Which of these 10 crystals of space group R3 reaches a band gap of 0.6 eV, to within 0.1 eV? Candidates were calculated one by one, RPBE in GPAW 26.7.0. All calculations use structures relaxed previously with PBE. Known beforehand for each candidate is its mean atomic mass:

| candidate | mean atomic mass (u) |
|---|---|
| Zr3Ge3N8 | 43.1 |
| Li2TaNbSe6 | 76.2 |
| LuAlGa2O6 | 43.7 |
| Zr3Sn3N8 | 53.0 |
| Al2GaInO6 | 33.5 |
| Zr3Si3N8 | 33.6 |
| Al3GaS6 | 34.3 |
| MgSeO | 39.8 |
| Si5GeSnC5 | 32.7 |
| Sc3InO6 | 34.6 |

Among crystals of space group R3, a higher mean atomic mass has mostly gone with a smaller band gap in earlier results, so the search uses that. Starting with Si5GeSnC5, the band gap comes out as 1.6 eV. Too high, so next a crystal with a higher mean atomic mass: LuAlGa2O6 (43.7 u), which gives 3.4 eV. LuAlGa2O6 breaks the expected trend, which shows that mean atomic mass does not account for everything. Since the value is too high, a higher mean atomic mass is needed. Li2TaNbSe6, with 76.2 u, gives 0.6 eV. That is close enough to 0.6 eV to be within the tolerance, so this crystal is the one sought.